The task is to find, among 15 hafnium vacancies, a crystal whose defect formation energy is 17.923 eV, allowing a deviation of 0.600 eV. We calculate the candidates one after another with PBEsol in VASP 6.6.1. Before we begin, it is helpful to see the outward shift of the neighbours of each candidate. The values in the table come from earlier calculations.

```
candidate    crystal structure                                              defect  mean outward shift of neighbours (Å)
HfTi3N4                   Pmmm                        Hf vacancy, cell of 31 atoms                                  0.02
Hf2Si3C5                  P3m1          Hf vacancy (site 1 of 2), cell of 29 atoms                                 −0.11
Hf3Ru3BiAs2                 P3                        Hf vacancy, cell of 26 atoms                                 −0.04
HfTiO4                   I-4m2                        Hf vacancy, cell of 29 atoms                                  0.16
ZrHf2TiN4                 P2/m          Hf vacancy (site 2 of 2), cell of 31 atoms                                  0.10
Hf2Mo2C3                   R3m          Hf vacancy (3-fold site), cell of 27 atoms                                 −0.07
ZrHfSe4                      –                 Hf vacancy, sheet, cell of 35 atoms                                 −0.02
Zr2Hf3CN4                   Cm          Hf vacancy (site 2 of 3), cell of 29 atoms                                  0.11
HfZn2GeO6                   R3                        Hf vacancy, cell of 39 atoms                                  0.14
Hf2S                  P6_3/mmc                        Hf vacancy, cell of 23 atoms                                  0.00
ZrHfO4                   I-4m2                        Hf vacancy, cell of 29 atoms                                  0.20
HfTa2NbC4               I4/mmm                        Hf vacancy, cell of 31 atoms                                  0.00
Zr2Hf2CN3                 Imm2  Hf vacancy (next to 2 C and 4 N), cell of 31 atoms                                  0.09
HfCoNiSi2                I-4m2                        Hf vacancy, cell of 24 atoms                                  0.00
ZrHf2SnO8                 Pmmm          Hf vacancy (site 2 of 2), cell of 23 atoms                                  0.16
```

It helps to know a trend seen in earlier results for hafnium vacancies: a larger outward shift of the neighbours usually comes with a higher defect formation energy. We rely on this trend when picking candidates.

A first calculation is made for the Hf vacancy in Hf3Ru3BiAs2. The result is 1.034 eV. We are below the target, so we look for a larger outward shift of the neighbours. The choice falls on the Hf vacancy in HfTiO4, with 0.16 Å, which gives 17.100 eV. The result falls short of the target. Following the rule of thumb, we move to a larger outward shift of the neighbours and calculate the Hf vacancy in ZrHfO4, whose outward shift of the neighbours is 0.20 Å. The result is 18.323 eV. This crystal therefore meets the target of 17.923 eV, and the search is complete. It took three runs.